This experiment searches 15 crystals of space group P3m1 that contain germanium for a mean nearest-neighbour distance of 2.45 Å, with a tolerance of 0.03 Å. The mean nearest-neighbour distance of each candidate is obtained separately with SevenNet-l3i5 in SevenNet 0.13.0. Known mean atomic mass of the candidates:

| candidate | mean atomic mass (u) |
|---|---|
| Si5GeC6 | 23.8 |
| CoNiRuGe6 | 72.7 |
| Si3Ge3Sn2 | 67.4 |
| NbSi2Ge2C | 51.1 |
| Ge2Sn | 88.0 |
| Si2Ge2SnC | 55.4 |
| ZnGeN2 | 41.5 |
| Si5Ge | 35.5 |
| SiGe2 | 57.8 |
| Si2GeC3 | 27.5 |
| SiGeSn4O8 | 50.3 |
| Si3Ge4C | 48.3 |
| Si11Ge | 31.8 |
| Ge3Sn4Pb | 112.5 |
| NbSi4Ge2C3 | 38.7 |

Within crystals of space group P3m1 that contain germanium, the mean atomic mass and the mean nearest-neighbour distance have so far tended to rise together, those with a higher mean atomic mass mostly having a larger mean nearest-neighbour distance. This informs the selection.

Candidate 1: Si11Ge. Result: 2.37 Å. The result falls short of the target. The next candidate therefore has a higher mean atomic mass: NbSi4Ge2C3 (38.7 u), which gives 2.12 Å. Deviation from the rule for NbSi4Ge2C3: result further from target. The mean atomic mass is not all that counts. Search continued. Since the value lies below the target, Si3Ge3Sn2 is chosen for its higher mean atomic mass of 67.4 u. Its result is 2.49 Å. Joining the two latest results by a straight line places the target near a mean atomic mass of 64.3 u. SiGe2, with 57.8 u, is the nearest remaining candidate and yields 2.43 Å. This is the crystal that was sought, and the search ends.